Calculations with VASP 6.6.1, using PBEsol, are performed candidate by candidate in order to find which of 10 crystals that contain sodium has an electronic permittivity of 5.367, within 0.100.

From earlier work, the minimum direct gap is available for each of the candidates, and is collected in the following table.

| candidate | minimum direct gap (eV) |
|---|---|
| CsNaF2 (R-3m) | 5.616 |
| Na2SnAs2S6 (P-3) | 1.495 |
| Na3BrCl2 (I4/mmm) | 4.562 |
| Na3TaS4 (P-43m) | 3.380 |
| Na5BrCl4 (R-3m) | 4.135 |
| NaPTeH2O3 (Cm) | 2.868 |
| Cs2NaLuCl6 (Fm-3m) | 5.359 |
| Na3BrCl2 (P-6m2) | 3.848 |
| NaLiZnS2 (I-4m2) | 2.083 |
| NaTiSnBiO6 (R3) | 2.502 |

In earlier results for crystals that contain sodium, the minimum direct gaps and electronic permittivities have mostly moved in opposite directions, a larger minimum direct gap usually meaning a lower electronic permittivity. The selection follows this pattern.

First in line is Na5BrCl4, with a calculated electronic permittivity of 2.651. The next candidate, NaLiZnS2, has a smaller minimum direct gap, namely 2.083 eV, since the last result was too low. Its value is 4.868. A straight line through the last two results puts the target at a minimum direct gap of about 1.621 eV. Of the remaining candidates, Na2SnAs2S6 comes nearest (1.495 eV), and it gives 7.229. With three runs completed, the search has to be left unresolved. Its guiding rule and the results to date would place the minimum direct gap of the wanted crystal between 1.495 eV and 2.083 eV, a window that none of the candidates not yet tried occupies. The nearest approach was NaLiZnS2's 4.868.